**Selecting one of the crystals of three elements by its band gap**

The aim is to find, among 13 crystals of three elements, one whose band gap is 0.914 eV within 0.200 eV. Candidates are done one at a time, with r2SCAN in VASP. Before these calculations, all crystal structures had been relaxed with PBEsol. The candidates and their known mean atomic mass are as follows:

\begin{tabular}{lrr}
\hline
candidate & structure & mean atomic mass (u) \\
\hline
Ca3PbSe4 & Pm-3m & 80.4 \\
Si3Ge3N8 & R-3m & 29.6 \\
Ga7SbAs6 & I-4m2 & 75.7 \\
WTeO6 & P4/mbm & 50.9 \\
ZrHfO4 & Cmmm & 55.6 \\
ZrTiO4 & Cmmm & 33.8 \\
Al3SbP2 & Imm2 & 44.1 \\
Co2NiIr & P4/mmm & 92.2 \\
Sc6GaN7 & R-3m & 31.3 \\
Li3PO4 & Pmn2\_1 & 14.5 \\
BaCuP & P6\_3/mmc & 77.3 \\
Ga6PN5 & P3m1 & 43.3 \\
HfNbO4 & P2\_1/c & 55.9 \\
\hline
\end{tabular}

Earlier results for crystals of three elements show that a higher mean atomic mass mostly goes with a smaller band gap. This guides the choice among the candidates.

1. BaCuP goes first and gives 0.000 eV.
2. The result lies below the target. Next is Ga7SbAs6, with a lower mean atomic mass of 75.7 u. It gives 0.651 eV.
3. Since this falls short of the target, the search moves to a lower mean atomic mass. HfNbO4 has 55.9 u and gives 0.000 eV.
4. Against the rule of thumb, HfNbO4 moved the result further from the target. The mean atomic mass alone does not settle it. The search continues. We are below the target, so we go to Al3SbP2, whose mean atomic mass is lower at 44.1 u. This gives 0.951 eV.

This is the crystal sought. The search took four runs.